## Crystals of space group Cm: picking a crystal with the desired band gap

The question is which of these 13 crystals of space group Cm has a band gap of 1.05 eV, within 0.10 eV. The band gap is calculated with PBE in VASP, one candidate at a time. Here is the formation energy of each candidate, taken from earlier calculations:

| candidate | formation energy (eV/atom) |
|---|---|
| LaY2AlO6 | −3.2421 |
| Si3Pb2C5 | 0.5496 |
| ScAl4GaN6 | −1.2499 |
| Nb3W3C2N4 | −0.5441 |
| Al4InAs2P3 | −0.4947 |
| AlGaIn4AsP5 | −0.2985 |
| Pb3TeSeS | −0.4742 |
| ZnSiO3 | −1.9652 |
| GaIn5As2N4 | 0.0496 |
| Al5Ga3N8 | −1.0535 |
| MgZnCd2Te4 | −0.5514 |
| Ge2Sb2Te3S2 | −0.0772 |
| Sc4AlInN6 | −1.3464 |

In earlier results for crystals of space group Cm, the formation energy and the band gap mostly move in opposite directions. A higher formation energy therefore points to a smaller band gap, and that guides the choice.

The first candidate is Ge2Sb2Te3S2, with a band gap of 0.32 eV.

The last result lies below the target. Going to a lower formation energy, the choice is MgZnCd2Te4 with −0.5514 eV/atom, giving 1.00 eV.

That is within the tolerance, so this crystal is the one being looked for.